Calculations with PBEsol in VASP 6.6.1 are used to find the biaxial strain in the (10-10) plane that brings the mean nearest-neighbour distance of Si5SnC6 (P3m1) to 1.920 Å within 0.002 Å. Calculations are available only at the following settings: -1.5, -0.75, 0, +0.75 and +1.5 %.

At 0 %, the initial run gives 1.899 Å.

The value so far is too low. Since stretching a crystal usually moves its atoms apart, the next run uses +1.5 %, which gives 1.919 Å.

This is within the tolerance of the target, and the search ends.